Searching crystals of space group P4/mmm for a target mean nearest-neighbour distance

Which of 12 crystals of space group P4/mmm reaches a mean nearest-neighbour distance of 2.438 Å, within 0.040 Å? We answer by computing candidates in turn with r2SCAN+SOC in the unnamed code. Each candidate is listed with its known mean atomic mass.

| candidate | mean atomic mass (u) |
|---|---|
| Y3Zn2Cu | 77 |
| TiAl6W | 49 |
| Y3Zn2Au | 99 |
| CaPbF4 | 54 |
| TiTaNbAl5 | 57 |
| BaNaNb2O6 | 44 |
| SnPbSe2 | 121 |
| Zr3HfO8 | 48 |
| Y3Zn2Ag | 84 |
| CuAu | 130 |
| HgPbTeS | 142 |
| Ba2ZrTiO6 | 51 |

Previous results on crystals of space group P4/mmm indicate that the mean nearest-neighbour distance is mostly larger where the mean atomic mass is higher. The search relies on this trend.

The first candidate is Ba2ZrTiO6. Its mean nearest-neighbour distance comes out as 2.185 Å. The result undershoots. A higher mean atomic mass should help, so we take Y3Zn2Ag (84 u). It returns 3.092 Å. A linear estimate from the last two results suggests a mean atomic mass near 60 u. The closest remaining candidate is TiTaNbAl5, with 57 u. Its result is 2.791 Å. The result is too high. We therefore pick a crystal with a lower mean atomic mass: CaPbF4, at 54 u. It gives 2.420 Å. The search is complete after four runs, as this crystal meets the target within the tolerance.